### Searching crystals of three elements for a wanted minimum optical phonon frequency

I am searching 12 crystals of three elements for a minimum optical phonon frequency of 114.71 cm⁻¹, within 6.00 cm⁻¹, calculating one candidate at a time with PBE in SIESTA.

From earlier calculations I already have the volume per atom of each candidate:

```
candidate  structure  volume per atom (Å³)
Li3AuBr4      I4/mmm                 22.86
CdGeN2          P3m1                 14.28
Al4SbP3        P-43m                 23.30
AlCoNi          P3m1                 11.91
Mg2SeS         P-4m2                 25.49
HfMoN2          Pmm2                 11.05
InAlSb2          R3m                 33.40
BaAg2O2        P-3m1                 17.71
MgFeF4          Cmmm                 12.15
SiGeO4          Cmmm                  9.02
Li2PdH4       I4/mmm                  9.58
ZnSiN2           R3m                 10.83
```

Earlier results for crystals of three elements show that those with a larger volume per atom mostly have a lower minimum optical phonon frequency. I use this to choose the next candidate. Candidate 1 is MgFeF4. Result: 48.11 cm⁻¹. Too low. I moved to SiGeO4, whose volume per atom is smaller (9.02 Å³), and got 166.44 cm⁻¹. Linear estimate: volume per atom about 10.39 Å³. Nearest remaining: ZnSiN2, 10.83 Å³. Result: 162.44 cm⁻¹. The result is above the target, so I picked AlCoNi, with a larger volume per atom of 11.91 Å³. Result: 116.71 cm⁻¹. Close enough to 114.71 cm⁻¹. This is the one.